The task is to find which of 14 crystals of space group R-3c has a volume per atom of 15.300 Å³, within 0.500 Å³. The volume per atom is calculated for one candidate at a time with r2SCAN in the unnamed code. The following table lists the mean atomic mass, already known, for each candidate.

```
candidate  mean atomic mass (u)
Al2O3                      20.4
Ag2F3                      54.5
TiBiO3                     61.0
LaRhO3                     58.0
Na2Cl3                     30.5
InF3                       43.0
MnCO3                      23.0
GaInO3                     46.5
Zr3C2                      59.5
Cu2AgSn3                   98.5
AlGaO3                     28.9
LuScO3                     53.6
CuAu2Sn3                  135.6
AlInO3                     38.0
```

Among crystals of space group R-3c, a higher mean atomic mass has in earlier results mostly gone with a larger volume per atom, and the choice is made accordingly.

1. GaInO3 is calculated first. Its volume per atom is 10.724 Å³.
2. With the value too low, the next choice is Zr3C2, whose mean atomic mass of 59.5 u is higher. The calculation gives 15.485 Å³.

With this result the target of 15.300 Å³ is met within the tolerance, and the search among the crystals ends here.